This section describes a search among 11 crystals that contain sodium for one whose band gap equals 5.48 eV, within 0.20 eV. Each candidate is calculated individually with PBE0@PBE in GPAW. Prior to these calculations, all structures were relaxed with r2SCAN. For all candidates, the mean atomic mass is available in advance. The values are as follows.

```
candidate   structure  mean atomic mass (u)
NaLaZr2O6        Imm2                 44.03
NaTaN2           R-3m                 57.99
NaInSe2          R-3m                 73.94
NaSbF6            R-3                 32.34
NaTeHO4        P2_1/c                 30.80
CsNaGe2Br6         Pm                 78.06
Na2Hf3Cl8         R3m                 66.54
NaNbN2           R-3m                 35.98
Na3YCl6           R-3                 37.06
NaZnF3           Pnma                 29.07
K2NaSbS4        I-42m                 43.90
```

The selection of candidates is guided by earlier results for crystals that contain sodium, in which a higher mean atomic mass mostly goes with a smaller band gap.

The first calculation is carried out for NaSbF6 and yields a band gap of 8.54 eV.

Being above the target, this result points to a crystal with a higher mean atomic mass. NaTaN2, whose mean atomic mass is 57.99 u, gives 2.95 eV.

From the last two results, a linear estimate indicates a mean atomic mass of approximately 46.38 u. The next candidate is therefore NaLaZr2O6 (Imm2) (44.03 u), with the result 6.33 eV.

The search ends without a match. Based on the results so far and the rule that guided the search, the wanted crystal should have a mean atomic mass between 44.03 u and 57.99 u, but none of the remaining candidates falls in that interval. After three runs, the closest result was that of NaLaZr2O6 (Imm2), at 6.33 eV.